## Screening crystals of space group Cm for longitudinal speed of sound

The task is to find a crystal with a longitudinal speed of sound of 2.8 km/s, within 0.2 km/s, among 13 crystals of space group Cm. The longitudinal speed of sound of each candidate is computed separately with MACE-MPA-0+D3(BJ) in MACE.

The volume per atom of each candidate is known from earlier calculations and is listed below.

| candidate | volume per atom (Å³) |
|---|---|
| InSb3Te4Se2 | 29.6 |
| YSc4In2N7 | 12.1 |
| Cd4TeSe2S | 29.5 |
| LuAl3O6 | 10.8 |
| Na4TiZn2SnSe6S2 | 24.1 |
| Ga2InSb2As | 28.6 |
| AlGa4InN6 | 11.9 |
| CdSn5O6 | 18.0 |
| MgSn5O6 | 17.9 |
| Zr5HfN6O3 | 12.2 |
| Ga3In2As5 | 25.2 |
| Si7SnC8 | 11.0 |
| In3Sb3Te4SeS4 | 27.1 |

Among crystals of space group Cm, a larger volume per atom mostly goes with a lower longitudinal speed of sound, according to earlier results. The search uses this rule. We begin with LuAl3O6 and obtain 7.0 km/s. The value exceeds the target, so the choice moves to a larger volume per atom. Ga3In2As5 (25.2 Å³) gives 4.2 km/s. The result exceeds the target. We therefore choose InSb3Te4Se2, whose volume per atom is larger (29.6 Å³), and obtain 2.8 km/s. This is the required crystal. The search took three runs.